### Control of band gap in ScVO4 (I4_1/amd) by biaxial strain in the (110) plane

We determine, with vdW-DF-C09 calculations in SIESTA 5.4.2, the biaxial strain in the (110) plane that brings the band gap of ScVO4 (I4_1/amd) to 2.59 eV within 0.01 eV. All calculations start from structures relaxed with HSE06. Calculations are available only at -3, -1.5, 0, +1.5 and +3 %.

A first calculation at 0 % gives 2.67 eV.
The value is above the target. Since a single run gives no direction, a second run follows at −1.5 %, with 2.71 eV.
Drawing a straight line through the last two results gives about +3.0 % for the target. We use +3 %, the nearest available setting, and obtain 2.57 eV.
The runs at 0 % and +3 % lie on either side of the target. At +1.5 %, between them, the value is 2.62 eV.
The search ends without a match. Settings +1.5 % and +3 % are neighbours and bracket 2.59 eV, yet both results fall outside the tolerance. The nearest result is 2.57 eV, from +3 %, and a straight line between the two gives the target at roughly +2.4 %.